The search described below seeks the biaxial strain in the (10-10) plane at which Cd6SeS5 (P3m1) has a volume per atom of 24.957 Å³, within 0.030 Å³, with every run done with PBEsol in GPAW 26.7.0. Runs are available at -0.8, 0, +0.8 and +1.6 % and at no other settings, which means the setting in question can only be one of these.

The search begins at +1.6 %, where the result is 25.499 Å³. It is known that stretching a crystal usually gives it more volume. With the current value too high, this pointed the search toward +0.8 %, and the run there gave 25.326 Å³.

A straight line through the last two runs reaches the target at about -0.91 %, so the nearest available setting, -0.8 %, is taken next and gives 24.978 Å³. This satisfies the tolerance, and the search is complete.